Finding the biaxial strain in the (001) plane that gives Al2GaAs2P (I-4m2) a target maximum zone-centre phonon frequency without LO shift

The aim of this search is to find the biaxial strain in the (001) plane at which the maximum zone-centre phonon frequency without LO shift of Al2GaAs2P (I-4m2) reaches 403.30 cm⁻¹, within 1.00 cm⁻¹. Each run is a PET-OMAD-S calculation in UPET. Calculations are possible at 0, +1, +2 and +3 %. Settings in between these values are not covered.

The first run, at 0 %, gives 409.63 cm⁻¹. The first run used the setting at one end of the available range, and its result was too high. Only settings on one side of it remain, so the next run uses +2 %, which gives 396.75 cm⁻¹. From the last two runs, a linear estimate puts the target at about +1.0 %. The run is made at +1 %, the nearest available setting, and gives 402.91 cm⁻¹. This result is within the tolerance, so the search ends here.